The aim is to find the strain along [100] under uniaxial stress at which TaW (Amm2) has a volume per atom of 17.23 Å³, to within 0.01 Å³. Each run uses PET-OMat-S in UPET. Results can be obtained at -2.4, -1.2, 0, +1.2 and +2.4 %, but not at intermediate settings.

Starting at +1.2 %, the calculation returns 17.16 Å³.

So far the result is too low. It is known that stretching a crystal usually gives it more volume. The search therefore moves to +2.4 %, which gives 17.23 Å³. This meets the tolerance. The search is complete.